For PdPb2 (I4/mcm), I searched for the biaxial strain in the (001) plane that sets its volume per atom to 24.417 Å³, within 0.060 Å³, using r2SCAN in GPAW 26.7.0. Only the following settings could be computed: 0, +1.5, +3 and +4.5 %.

I began with +1.5 %, which gives 23.991 Å³. So far the value was too low. It is well established that stretching a crystal usually gives it more volume, so the next setting to try was +3 %, and it gave 24.395 Å³. That is close enough to the target of 24.417 Å³, so the search ends after two runs.